This search covers 10 crystals that contain molybdenum. The goal is a density of states near the Fermi level of 0.43 states/eV per atom, within 0.02 states/eV per atom. Candidates are calculated one at a time with LDA in SIESTA 5.4.2. The structures used here come from an earlier relaxation with PBEsol. Each candidate comes with a known mean atomic mass. Here are the values.

| candidate | structure | mean atomic mass (u) |
|---|---|---|
| W2Mo | Fmmm | 155 |
| NbMoN2 | Pmm2 | 54 |
| NbMoCN | C2 | 54 |
| TiMoN2 | P-6m2 | 43 |
| MoSiC2 | P6_3mc | 37 |
| HfMoN2 | Pnnm | 76 |
| PtMoSi | I4mm | 106 |
| FeMo | Cmme | 76 |
| MoN | WC type | 55 |
| WMoN2 | Pmm2 | 77 |

For crystals that contain molybdenum, earlier results link two properties. A higher mean atomic mass mostly comes with a higher density of states near the Fermi level. We pick candidates with this in mind. First comes NbMoCN. The calculated density of states near the Fermi level is 0.17 states/eV per atom. We are below the target. Next is PtMoSi, with a higher mean atomic mass of 106 u. Its result is 0.88 states/eV per atom. We are above the target. Next is HfMoN2, with a lower mean atomic mass of 76 u. Its result is 0.42 states/eV per atom. The value agrees with 0.43 states/eV per atom within the tolerance. So this crystal is the one we wanted.